Candidates for a target effective hole mass among crystals that contain zinc

Sought: a crystal, out of 11 crystals that contain zinc, whose effective hole mass is within 0.02 mₑ of 0.43 mₑ. Method: LDA. Program: GPAW. One candidate per run. All structures had been relaxed with PBEsol before these calculations. For each candidate, the band gap from earlier calculations is as follows.

| candidate | band gap (eV) |
|---|---|
| ZnBeCdTe3 (P3m1) | 1.051 |
| Zn3CdSe4 (P-43m) | 0.835 |
| MgZn3O4 (P3m1) | 1.150 |
| MgZn3Cd2S6 (P31m) | 1.607 |
| Zn3Si2GeN6 (C2/m) | 1.460 |
| Zn3CdTe4 (P-43m) | 0.878 |
| ZnSnO3 (R32) | 1.103 |
| ZnPbS2 (Cm) | 0.916 |
| Zn2Cd2SeS3 (P3m1) | 0.575 |
| MgZnSe2 (R3m) | 1.454 |
| Mg3ZnCd2Se6 (P1) | 1.333 |

For crystals that contain zinc, earlier results indicate that the effective hole mass is mostly larger when the band gap is larger. This is used to select candidates. Starting with MgZnSe2 gives 0.28 mₑ. The value is below the target. The next candidate, MgZn3Cd2S6, has a larger band gap (1.607 eV) and gives 0.44 mₑ. This meets the target within the tolerance, and the search among the crystals ends here.